Finding the pressure that gives CuBiAsCl (R3m) the density we want

This example shows how to search for the pressure that brings the density of CuBiAsCl (R3m) to 6.78 g/cm³, within 0.04 g/cm³. Each run is a MACE-MPA-0+D3(BJ) calculation in MACE. You cannot pick any setting you like, though. A run can be carried out at 0, 1, 2, 3 and 4 GPa only.

Starting at 0 GPa, we obtain 5.94 g/cm³. With the value currently too low, we can use the fact that pressure raises the density. This points us to 2 GPa, which gives 6.44 g/cm³. Using a linear estimate based on the last two runs, the target should lie at about 3.4 GPa. We try 3 GPa, the nearest available setting, which gives 6.60 g/cm³. The last two runs define a straight line, which crosses the target near 4.1 GPa. The closest setting on offer is 4 GPa. It gives 6.76 g/cm³. The result is close enough to the target value of 6.78 g/cm³, so no further runs are needed.

Here, in order, is the full list of runs that we have just worked through.

```
pressure (GPa)  density (g/cm³)
0                          5.94
2                          6.44
3                          6.60
4                          6.76
```